Using biaxial strain in the (0001) plane to adjust the volume per atom of Ge3N4 (P31c)

The question is this. At which biaxial strain in the (0001) plane does the volume per atom of Ge3N4 (P31c) reach 12.26 Å³, within 0.02 Å³? We answer it with calculations using r2SCAN in the unnamed code. Not every setting can be computed. The runs are limited to -2.4, -1.6, -0.8 and 0 %.

A first calculation at -1.6 % gives 12.13 Å³. Here the result is too low. Since stretching a crystal usually gives it more volume, we can tell where to look rather than guess. The next run uses -0.8 %, and it yields 12.26 Å³. We are now within the tolerance, and the search is complete.